Locating the biaxial strain in the (110) plane at which Sc3TiN4 (Pm-3m) attains a prescribed in-plane stress

The question here is at which biaxial strain in the (110) plane the in-plane stress of Sc3TiN4 (Pm-3m) reaches -8.13 GPa, within 0.80 GPa, and calculations with PET-OMAD-S in UPET are used to answer it. At our disposal are runs at the settings -1.5, -0.75, +0.75 and +1.5 % and at no others, and it is within this set that the answer has to be found.

The first run, at +1.5 %, gives 7.47 GPa. It is known that more stretching needs more tensile stress. With the current value too high, this fixes the side on which the search must continue, and the run with +0.75 % returned 4.00 GPa.

The last two runs, joined by a straight line, suggest that the target is reached at about -1.87 %. We therefore take -1.5 %, the nearest setting, and obtain -8.30 GPa. This lies within the tolerance, and the search ends here.

The runs described above are collected in the following table in the order in which they were carried out.

\begin{tabular}{lr}
\hline
strain (\%) & in-plane stress (GPa) \\
\hline
1.5 & 7.47 \\
0.75 & 4.00 \\
-1.5 & -8.30 \\
\hline
\end{tabular}